We searched 11 films with (100) faces for a crystal whose electron affinity equals 4.000 eV to within 0.100 eV, calculating one candidate at a time with PBE0@PBE in GPAW 26.7.0. These calculations were performed on structures previously relaxed with PBE.

Earlier calculations had given the band gap of every candidate. These values are collected in the following table.

| candidate | crystal structure | film | band gap (eV) |
|---|---|---|---|
| GaIn2N3(100) | Cmc2_1 | 15.6 Å | 1.8 |
| Sn3S2O4(100) | – | 7 Å, S at the surface | 1.8 |
| BaLaGaO4(100) | I4mm | 4.0 Å | 4.7 |
| HfO2(100) | Pca2_1 | 10.5 Å | 6.7 |
| Li2CN2(100) | I4/mmm | 3.7 Å | 5.3 |
| Cs2Se3(100) | Cmc2_1 | 4.1 Å | 3.1 |
| YClO(100) | P4/nmm | 9.8 Å | 6.5 |
| BeO(100) | P4_2/mnm | 4.6 Å | 7.7 |
| Tl2CdSnTe4(100) | I-42m | 8.7 Å | 2.2 |
| SiGeO4(100) | Cmmm | 6.1 Å | 5.5 |
| Al2SeS(100) | Pmn2_1 | 7.5 Å | 3.0 |

Earlier results for films with (100) faces had shown a tendency for those with a larger band gap to have a smaller electron affinity, and the search made use of this.

For BeO(100), the first crystal calculated, the result was 0.876 eV. The next candidate, Cs2Se3(100), was chosen for its smaller band gap of 3.1 eV, because the previous value was too low. It gave 2.387 eV. The value was below the target. A crystal with a smaller band gap, GaIn2N3(100) at 1.8 eV, was calculated next and yielded 4.433 eV. A linear estimate from the two most recent results put the target near a band gap of 2.1 eV. The closest remaining candidate was Tl2CdSnTe4(100), with 2.2 eV, which yielded 3.963 eV. This crystal was therefore the one sought, and the search ended.